Here the target is a Debye temperature of 422 K, within 20 K. There are 14 crystals that contain tellurium to choose from. We work through them one at a time with CHGNet 0.3.0 in the chgnet package.

We start from the mean atomic mass, which is known for all candidates:

```
candidate             mean atomic mass (u)
Li2TiTeO6 (Pmm2)                      28.5
LiInTe2 (I-42d)                       94.2
MoTe2O9 (Cmmm)                        41.3
Pb3Te2Se (P-3m1)                     159.3
MgZnTe2O8 (P2)                        39.4
GeTe (rock salt)                     100.1
MoTe2O9 (P4/mmm)                      41.3
MoTeO6 (P4/mmm)                       39.9
ZnCd3Te4 (P-43m)                     114.1
Mg2Cd3Te5 (I-4m2)                    102.4
Rb2Te (antifluorite)                  99.5
InCuTe2 (I-42d)                      108.4
MgTe (zinc blende)                    76.0
ZnTeO4 (P2/c)                         42.8
```

Earlier results for crystals that contain tellurium show a pattern. Those with a higher mean atomic mass mostly have a lower Debye temperature. This guides our choice.

Our first choice is Pb3Te2Se. The calculation gives 66 K. The value falls short. We choose Rb2Te next, since its mean atomic mass, 99.5 u, is lower. It gives 89 K. This is below the target. Next comes ZnTeO4, whose mean atomic mass is lower: 42.8 u. It gives 352 K. A lower mean atomic mass should bring the value up. So we try Li2TiTeO6, at 28.5 u. The result is 491 K. Drawing a straight line through the last two results suggests a mean atomic mass of about 35.6 u. Next is MgZnTe2O8, which comes nearest with 39.4 u. It returns 421 K. This is the crystal we were looking for.